# Selecting, from crystals of space group Pm-3n, a crystal of given maximum zone-centre phonon frequency without LO shift

The question considered here is which of 13 crystals of space group Pm-3n reaches a maximum zone-centre phonon frequency without LO shift of 215.1 cm⁻¹ to within 5.0 cm⁻¹. Calculations in the unnamed plane-wave code with r2SCAN address it, candidate by candidate.

Earlier calculations provide the volume per atom for every candidate. These values are collected below.

```
candidate  volume per atom (Å³)
V3Ge                     13.274
Ti3Ir                    15.582
Co3As                    11.667
V3Si                     12.789
OsMo3                    15.334
V3Pb                     15.541
V3As                     13.023
V3Pt                     13.682
Mo3Si                    14.571
Re3Ge                    14.650
V3Co                     12.291
V3Sn                     15.025
Ta3Sb                    18.287
```

Among crystals of space group Pm-3n, a larger volume per atom has generally been found to accompany a lower maximum zone-centre phonon frequency without LO shift in earlier results. The selection of candidates is guided accordingly. For OsMo3, the first crystal considered, the maximum zone-centre phonon frequency without LO shift comes out as 269.5 cm⁻¹. Since the result exceeds the target, the next candidate is chosen with a larger volume per atom. This is Ta3Sb, with a volume per atom of 18.287 Å³, and its calculation yields 215.2 cm⁻¹. As this value is within the tolerance of the target, the search is concluded, and this crystal is the one sought.